We want the pressure at which the density of C (diamond) comes to 3.691 g/cm³, give or take 0.007 g/cm³, and we are finding it with PBEsol in VASP 6.6.1. For now, the set of settings we can run is limited to 0, 5, 10, 15 and 20 GPa.

First up is the run at 10 GPa, which gives 3.623 g/cm³. So far the result is too low. Since pressure raises the density, we moved to 15 GPa next, and that gave 3.659 g/cm³.

From the last two points, a straight line hits the target at roughly 19.4 GPa. The closest setting on offer is 20 GPa, with a result of 3.695 g/cm³. That result falls inside the tolerance, which completes the search.